For LaYGa2O6 (R32), the pressure is sought at which the volume per atom amounts to 11.16 Å³, with a tolerance of 0.04 Å³. Calculations with PBE in VASP 6.6.1 serve to find it. The settings open to calculation are restricted to 0, 5, 10 and 15 GPa.

A first calculation is made at 0 GPa, giving 11.80 Å³.

Because the current result is too high and pressure lowers the volume per atom, the search proceeds to 10 GPa. The value found there is 11.18 Å³.

This value lies within the tolerance of the target, so the search is concluded after two runs.